On the strain along [010] under uniaxial stress at which WP2 (C2/m) attains a set volume per atom

Sought: the strain along [010] under uniaxial stress at which the volume per atom of WP2 (C2/m) reaches 14.347 Å³, within 0.010 Å³. This is answered by calculations with PBEsol in Quantum ESPRESSO. The available settings are limited to -1.6, -0.8, 0, +0.8 and +1.6 %.

First, 0 % is tried, giving 14.416 Å³. The value so far is too high. Since stretching a crystal usually gives it more volume, −1.6 % was run next. It gave 14.270 Å³. A linear estimate from the last two runs puts the target near −0.76 %. The closest setting available is −0.8 %, which gives 14.342 Å³. This result lies within the tolerance, so no further runs are needed. Total: three runs.

The table below lists the runs described above, in the sequence in which they were performed.

| strain (%) | volume per atom (Å³) |
|---|---|
| 0 | 14.416 |
| −1.6 | 14.270 |
| −0.8 | 14.342 |